The aim is the pressure that brings the volume per atom of CdSnSbI (Pmmn) to 28.7 Å³, within 0.1 Å³. Calculations with LDA in CP2K answer this. Calculations are available only at 0, 0.5, 1, 1.5 and 2 GPa.

The first run, at 0 GPa, gives 29.1 Å³. The result is too high. It is known that pressure lowers the volume per atom, which points to 1 GPa. The run at 1 GPa gives 28.4 Å³.

A linear estimate from the last two runs puts the target at about 0.57 GPa. The nearest setting available is 0.5 GPa, which gives 28.7 Å³. This is within tolerance of the target, and the search ends.

The runs described above are summarized in the following table, in order of execution.

| pressure (GPa) | volume per atom (Å³) |
|---|---|
| 0 | 29.1 |
| 1 | 28.4 |
| 0.5 | 28.7 |